Among 11 crystals of space group P-3m1, the one with an elastic constant C33 of 256.9 GPa is to be found, to within 20.0 GPa. The candidates are calculated one at a time in MACE 0.3.16 with MACE-MPA-0.

The table below gives the volume per atom for each candidate, as obtained in earlier calculations.

\begin{tabular}{lr}
\hline
candidate & volume per atom (Å³) \\
\hline
Mn3Ga2Co6Si & 11.551 \\
Hf8Al2C3N3 & 14.023 \\
Ti3CN2 & 9.755 \\
Sr3Ti2SnO9 & 12.738 \\
VMnP2 & 12.696 \\
Ba2SrZr3O9 & 15.208 \\
Pt2Ru3 & 16.721 \\
HfW2MoN4 & 10.550 \\
Ba2MnSiS6 & 22.604 \\
Ti5NbN6 & 9.747 \\
Sn3SeS2 & 26.002 \\
\hline
\end{tabular}

For crystals of space group P-3m1, the volume per atom and the elastic constant C33 have mostly moved in opposite directions in earlier results: a larger volume per atom went with a lower elastic constant C33. The next candidate is chosen on this basis. The calculation is first made for Ti3CN2, giving 503.6 GPa. A larger volume per atom should bring the value down, so Pt2Ru3 is chosen, with 16.721 Å³. Its result is 274.7 GPa. Since the result is close enough to the target, 256.9 GPa, this crystal is taken as the answer.